Using PBEsol in GPAW, we look for the strain along [110] under uniaxial stress that brings the volume per atom of SnO2 (rutile) to 12.193 Å³, within 0.010 Å³. Calculations are available at -0.8, 0, +0.8 and +1.6 % and at no other settings.

At 0 %, the first run gives a value of 12.115 Å³. We know that stretching a crystal usually gives it more volume. With the current value too low, this points to +0.8 % as the next setting, which gives 12.187 Å³. With this result close enough to 12.193 Å³, the search ends after two runs.